The longitudinal speed of sound of K6ZnSe4 (P6_3mc) is to be brought to 2.49 km/s (tolerance 0.02 km/s) by varying the share of K replaced by Cs. Each run uses PET-OMat-S in UPET. Runs can be set up at 25, 50, 83.3 and 100 %. Intermediate settings are not possible.

Initial setting 25 %. Result: 2.96 km/s. The starting setting was the end of the available range, and its value was too high. The search can move in one direction only. Next: 50 %, giving 2.63 km/s. Still short of the target. Next run further on, at 100 %: 2.43 km/s. A linear estimate gives about 85 %. Run at 83.3 %, nearest possible: 2.48 km/s. The run at 83.3 % gives 2.48 km/s, which meets the target. Runs made: four runs.